Search over biaxial strain in the (001) plane for Cd4TeSe2S (Pm). Target mean nearest-neighbour distance: 2.6176 Å within 0.0010 Å. Each run is an r2SCAN calculation in VASP. Calculations can be done for -2, -1, 0, +1 and +2 % and for no other settings.

The search starts at 0 %, which gives 2.6245 Å. Current value: too high. Since stretching a crystal usually moves its atoms apart, the search moves toward -2 %. The run at -2 % gives 2.6117 Å. Drawing a straight line through the two latest runs points to about -1.1 %. So the next run is at -1 %, which gives 2.6177 Å. The value is within the tolerance. The target was 2.6176 Å. Runs made: three runs.